One of 12 films with (11-20) faces that contain phosphorus with a work function of 4.556 eV, within a tolerance of 0.050 eV, is sought. The candidates are calculated in turn with PBEsol, using Quantum ESPRESSO 7.5.

Values of the mean nearest-neighbour distance are available from earlier calculations for all candidates and are summarised in the following table.

\begin{tabular}{lrrr}
\hline
candidate & crystal structure & film & mean nearest-neighbour distance (Å) \\
\hline
W3SbP2(11-20) & – & 10 Å, Sb at the surface & 2.48 \\
W3P2N(11-20) & – & 10 Å, N at the surface & 2.27 \\
ZnSiP2(11-20) & R3m & 5.7 Å & 2.23 \\
B5Sb2AsP2(11-20) & R3m & 5.2 Å & 1.99 \\
ZrMoP2(11-20) & P-6m2 & 4.9 Å & 2.45 \\
NiMoP2(11-20) & P6\_3/mmc & 8.3 Å & 2.26 \\
TaP(11-20) & WC type & 6.6 Å & 2.46 \\
In2SbP(11-20) & R-3m & 7.9 Å & 2.72 \\
CdSiP2(11-20) & R3m & 5.9 Å & 2.28 \\
V2PC(11-20) & P6\_3/mmc & 7.6 Å & 2.07 \\
TiP(11-20) & P6\_3/mmc & 5.2 Å & 2.35 \\
BiP(11-20) & R3m & 8.1 Å & 2.69 \\
\hline
\end{tabular}

The choice is guided by a trend seen in earlier results for films with (11-20) faces that contain phosphorus: among them, a larger mean nearest-neighbour distance mostly goes with a smaller work function.

As the first candidate, NiMoP2(11-20) is taken. Its work function comes out as 4.757 eV.

Since the value exceeds the target, a candidate with a larger mean nearest-neighbour distance is chosen, namely CdSiP2(11-20) (2.28 Å). The calculation yields 5.270 eV.

The result obtained for CdSiP2(11-20) does not follow the expected trend and moves away from the target. Hence the mean nearest-neighbour distance is not all that counts, and additional candidates are calculated. A crystal with a larger mean nearest-neighbour distance is needed because the last value is too high. The choice falls on BiP(11-20) (mean nearest-neighbour distance 2.69 Å), which gives 3.995 eV.

A linear estimate from the last two results puts the target at a mean nearest-neighbour distance of about 2.51 Å. The closest remaining candidate is W3SbP2(11-20) (2.48 Å), for which 4.568 eV is obtained.

The result lies within the tolerance of the target, so this is the crystal that was looked for, and the search is concluded after four runs.